### Screening crystals that contain iodine for a given minimum direct gap

This section looks for a crystal among 8 crystals that contain iodine whose minimum direct gap is 2.809 eV, give or take 0.200 eV. Candidates are calculated one by one with revPBE in FLEUR MaX-R8.1. The geometries were taken from an earlier relaxation carried out with PBEsol.

The mean atomic mass is already known for each candidate and is listed below.

```
candidate          mean atomic mass (u)
CsGeI2F (P4/mmm)                   95.7
SrIF (P4/nmm)                      77.8
CsGeI2Cl (P4/mmm)                  99.0
BaSrI2F2 (R-3m)                    86.1
SrCdAsI (Pmm2)                    100.5
CsGeI2Br (P4/mmm)                 107.8
LiI (rock salt)                    66.9
Na6CdI8 (Fm-3m)                    84.4
```

Earlier work on crystals that contain iodine suggests a helpful rule for them: where the mean atomic mass is higher, the minimum direct gap is mostly smaller. This guides the choice.

The search opens with LiI, and its minimum direct gap is 4.641 eV.

That is too high, so we turn to a crystal with a higher mean atomic mass: SrIF, whose mean atomic mass is 77.8 u. It gives 4.522 eV.

The last result is too high, which points to a crystal with a higher mean atomic mass. For BaSrI2F2, with 86.1 u, we get 2.750 eV.

That makes it the crystal the search was after, and it ends after three runs.